Among 12 magnesium vacancies, we look for a defect formation energy of 3.84 eV, within 0.30 eV, by computing one candidate at a time with PET-OMat-S in UPET 0.3.1. Earlier calculations provide the outward shift of the neighbours of each candidate, listed in the following table.

```
candidate    crystal structure                                                defect  mean outward shift of neighbours (Å)
MgNi3C                   Pm-3m                          Mg vacancy, cell of 34 atoms                                 -0.03
Mg5Ge                      R32  Mg vacancy (next to 3 Ge and 9 Mg), cell of 23 atoms                                 -0.05
MgSiO3                     R3c                          Mg vacancy, cell of 39 atoms                                  0.08
Mg6ZnO7                   C2/m            Mg vacancy (site 3 of 3), cell of 41 atoms                                  0.14
Mg2ZnCdO4                 P3m1            Mg vacancy (site 2 of 2), cell of 31 atoms                                  0.18
MgCu4Sn                  F-43m                          Mg vacancy, cell of 23 atoms                                 -0.02
Li2Mg                     Cmcm                          Mg vacancy, cell of 35 atoms                                 -0.05
MgI2                         –                   Mg vacancy, sheet, cell of 35 atoms                                  0.03
Mg3AlPt2                 Fd-3m                          Mg vacancy, cell of 23 atoms                                 -0.03
CaMg3H8                   Immm            Mg vacancy (site 1 of 2), cell of 23 atoms                                  0.41
Mg2Zn4Te3S3               P3m1            Mg vacancy (site 2 of 2), cell of 35 atoms                                  0.06
Mg3BN3                  P4/mmm            Mg vacancy (4-fold site), cell of 55 atoms                                  0.10
```

The choice follows a trend from earlier results: among magnesium vacancies, a larger outward shift of the neighbours mostly comes with a higher defect formation energy.

The search begins with the Mg vacancy in Mg2ZnCdO4, which yields 8.12 eV. Since the result is too high, the next candidate has a smaller outward shift of the neighbours. The Mg vacancy in MgCu4Sn (-0.02 Å) gives 1.50 eV. From a straight line through the two most recent results, the target corresponds to an outward shift of the neighbours of about 0.05 Å. The closest remaining crystal is the Mg vacancy in Mg2Zn4Te3S3 (0.06 Å), with a result of 3.98 eV. The crystal thus meets the target of 3.84 eV, and no further candidate is needed.